## AlBN2 (P3m1): setting the volume per atom by changing the strain along [1-100] under uniaxial stress

This search looks for the strain along [1-100] under uniaxial stress at which the volume per atom of AlBN2 (P3m1) comes to 8.317 Å³, within 0.005 Å³. Each run uses PBE in VASP. Only the values -2.25, -1.5, -0.75 and 0 % can be sampled in the calculations.

The search begins at 0 %, which gives 8.346 Å³.
The value so far is too high. We know that stretching a crystal usually gives it more volume. The next run therefore used -1.5 %. It gave 8.281 Å³.
From a straight line through the last two points, the target lies at about -0.67 %. The run at -0.75 % gives 8.314 Å³.
This meets the target of 8.317 Å³ within the tolerance. The search ends.